Volume per atom of CaPd2 (cubic Laves) as a function of pressure

This section describes a search for the pressure that brings the volume per atom of CaPd2 (cubic Laves) to 18.6 Å³, within a tolerance of 0.1 Å³. All runs used MACE-MPA-0 in MACE. Runs could be performed only at 0, 4, 8 and 12 GPa.

We started at 0 GPa, which gives 19.4 Å³. At this point the value is too high. It is known that pressure lowers the volume per atom. Following this, we chose 8 GPa, which gives 17.9 Å³. Fitting a straight line to the last two points gives an estimate of about 4.3 GPa. The next run is at the nearest available setting, 4 GPa, and gives 18.6 Å³. With this, the target of 18.6 Å³ is met within the tolerance, and the search is finished after three runs.